Which of 11 crystals of two elements has a shear modulus of 26.40 GPa, within 1.00 GPa? To answer this, the shear modulus is calculated for one candidate at a time with PBE+D3(BJ) in GPAW 26.7.0. Values of the mean nearest-neighbour distance for all candidates, obtained in earlier calculations, are collected in the table below.

```
candidate    structure  mean nearest-neighbour distance (Å)
VBr2         CdI2 type                                 2.62
HgSe            P3_221                                 2.57
LiCl         rock salt                                 2.52
ZnO        zinc blende                                 1.99
BiI3             P-31m                                 3.10
InS               C2/m                                 2.55
InTe          P6_3/mmc                                 2.81
LiBr         rock salt                                 2.69
RbCl         rock salt                                 3.29
WSe2          P6_3/mmc                                 2.53
LiI          rock salt                                 2.93
```

In earlier results for crystals of two elements, a lower shear modulus was mostly found where the mean nearest-neighbour distance was larger. This relation, limited to crystals of two elements, is used to select candidates. For LiBr, the first candidate, the shear modulus comes out at 21.18 GPa. The result is below the target, which points to a crystal with a smaller mean nearest-neighbour distance. InS, whose mean nearest-neighbour distance is 2.55 Å, gives 20.45 GPa. This goes against the rule of thumb: InS lies further from the target, showing that mean nearest-neighbour distance is not the whole story. The search goes on. Since the result falls short of the target, LiCl is chosen next for its smaller mean nearest-neighbour distance of 2.52 Å. Its value is 26.72 GPa. The crystal sought has therefore been found, after three runs.